Finding a given work function within films with (100) faces

Among 15 films with (100) faces, one with a work function of 4.40 eV, within 0.07 eV, is sought. Each candidate gets a separate PBEsol calculation in the unnamed code.

From earlier calculations, the candidates have the following mean nearest-neighbour distances:

```
candidate	crystal structure	film	mean nearest-neighbour distance (Å)
HfTa5Nb(100)	–	10 Å, Hf at the surface	2.783
Ir2Ru5B14(100)	–	10 Å, Ir at the surface	1.896
RuB2(100)	Pmmn	10.0 Å	1.896
Ta6Nb(100)	C2/m	10.3 Å	2.749
ZrTa5Nb(100)	–	10 Å, Zr at the surface	2.781
Nb8Sn(100)	I4/mmm	9.8 Å	2.719
LaCeMg4Zn4(100)	–	9 Å, Ce at the surface	2.711
Hf2TiN3(100)	P2_1/m	16.2 Å	2.125
Al4CoNiRu2(100)	I4/mmm	4.2 Å	2.447
BaPtSi3(100)	I4mm	6.6 Å	2.600
Ni2PtRu3(100)	Pmma	7.4 Å	2.476
ThPt2B2C(100)	I4/mmm	5.7 Å	1.906
LaYMg4Zn4(100)	–	9 Å, Y at the surface	2.702
Fe3Ni2Pt(100)	Pmma	7.3 Å	2.448
Li2InSbSe4(100)	I-4m2	13.9 Å	2.689
```

The choice draws on earlier results for films with (100) faces: there, a larger mean nearest-neighbour distance usually comes with a smaller work function.

The first candidate is LaYMg4Zn4(100), with a work function of 3.55 eV. Too low, so the search moves to a smaller mean nearest-neighbour distance and takes Hf2TiN3(100) (2.125 Å), which yields 4.00 eV. The value falls short of the target, which points to a smaller mean nearest-neighbour distance. ThPt2B2C(100), with 1.906 Å, gives 4.38 eV. This crystal fits the target, and no further candidates are needed.